### Target film height for WS2 (single layer) through adjustment of the biaxial strain in its plane

We want to find the biaxial strain in its plane at which WS2 (single layer) has a film height of 3.127 Å, give or take 0.005 Å. The runs use LDA in VASP. Only the settings 0, +1.2, +2.4 and +4.8 % can be computed, and the search is restricted to these values.

At +4.8 %, the first calculation gives 3.022 Å. Because the first run already sat at the end of the range and came out too low, every remaining setting lies on one side of it. We therefore continued with +2.4 % and obtained 3.074 Å. From the last two runs, a linear estimate gives about 0.0 %. At 0 %, the nearest available setting, the result is 3.130 Å. That is close enough to the target of 3.127 Å, and the search stops after three runs.